Using CP2K with PBE, we determine the strain along [001] under uniaxial stress at which the volume per atom of Ti2SiO6 (C2) comes to 16.482 Å³, allowing a tolerance of 0.030 Å³. Runs are limited to -3, -2, -1 and 0 %, and no intermediate settings are available.

The initial calculation at −2 % yields 16.678 Å³. So far the value is too high. It is known that stretching a crystal usually gives it more volume. The search therefore moves to −3 %, which gives 16.492 Å³. This meets the target: at −3 % the value is 16.492 Å³, after two runs in total.